The search covers 12 crystals of space group I-42m, with the aim of finding an effective hole mass of 0.57 mₑ (tolerance 0.05 mₑ). Candidates were calculated one after another with PBEsol in GPAW 26.7.0. The candidates and their band gaps, as obtained in earlier calculations, are as follows.

```
candidate   band gap (eV)
SrZrAl2O6             2.8
Cd4Te3Se              0.6
K2AlInTe4             1.2
SrTiAl2O6             1.4
Zr2HfSnO8             3.7
Be2GaCuS4             2.0
GaCd2AgS4             0.8
AlCd2CuTe4            0.8
MgZn2CdS4             2.0
SrHfAl2O6             3.2
ScCd2CuS4             1.4
NaAlCd2Te4            1.2
```

Within crystals of space group I-42m, earlier results link a larger band gap to a larger effective hole mass in most cases. The candidates were chosen on this basis. The search starts with SrZrAl2O6, which gives 0.98 mₑ. The value lies above the target. Be2GaCuS4, whose band gap is smaller at 2.0 eV, was calculated next and gives 0.54 mₑ. With this result within the tolerance, the search is complete. It required two runs.